The aim is to find, among 8 point defects in crystals that contain ruthenium, one with a defect formation energy of 1.313 eV, within 0.100 eV. Candidates are calculated one by one with PBE in CP2K 2026.2. The maximum shift of a host atom of every candidate is known from earlier calculations:

<table>
<tr><th>candidate</th><th>crystal structure</th><th>defect</th><th>max. shift of a host atom (Å)</th></tr>
<tr><td>GaRu3</td><td>P6_3/mmc</td><td>Ga-on-Ru antisite, cell of 24 atoms</td><td>0.097</td></tr>
<tr><td>Ru</td><td>fcc</td><td>H interstitial, cell of 28 atoms</td><td>0.038</td></tr>
<tr><td>Al4CuIrRu2</td><td>Pmmm</td><td>Al-on-Ir antisite, cell of 32 atoms</td><td>0.091</td></tr>
<tr><td>RuOsAs4</td><td>P2/m</td><td>As vacancy (next to 1 As, 2 Os and 1 Ru), cell of 23 atoms</td><td>0.288</td></tr>
<tr><td>PdRuSi4</td><td>R-3m</td><td>Ru vacancy, cell of 23 atoms</td><td>0.587</td></tr>
<tr><td>SrCaRu2O6</td><td>Amm2</td><td>O vacancy (site 4 of 4), cell of 29 atoms</td><td>0.170</td></tr>
<tr><td>Al2CoRu</td><td>Heusler</td><td>Ru vacancy, cell of 31 atoms</td><td>0.052</td></tr>
<tr><td>LaAlRu</td><td>Imma</td><td>Al-on-Ru antisite, +2.25% biaxial strain in the (001) plane, cell of 24 atoms</td><td>0.234</td></tr>
</table>

Earlier results for point defects in crystals that contain ruthenium show that a larger maximum shift of a host atom mostly goes with a higher defect formation energy. This guides the choice.

Candidate one is the Al-on-Ir antisite in Al4CuIrRu2, at 1.911 eV.

This is too high, so the next candidate has a smaller maximum shift of a host atom: the H interstitial in Ru, at 0.038 Å. It gives 0.166 eV.

The last two results, joined by a straight line, place the target at a maximum shift of a host atom of about 0.073 Å. The Ru vacancy in Al2CoRu, at 0.052 Å, is nearest and gives 1.614 eV.

The search closes here. From the results and the rule used to pick candidates, the wanted maximum shift of a host atom lies between 0.038 Å and 0.052 Å, and none of the untried crystals has a value in that range. Closest so far: the Ru vacancy in Al2CoRu, with 1.614 eV.